This memo records a search for the share of Be replaced by Mg at which BeO (wurtzite) reaches a volume per atom of 10.78 Å³, give or take 0.30 Å³. All runs use MACE-MPA-0 in MACE 0.3.16. My runs are limited to 0, 25, 50, 75 and 100 %.

My first setting was 100 %, which gives 12.11 Å³. The first run was at the end of the setting range, and its value was too high. With only one direction left, I moved to 75 %, which gave 10.91 Å³. The result is within tolerance of the target, so no further runs are needed. Total: two runs.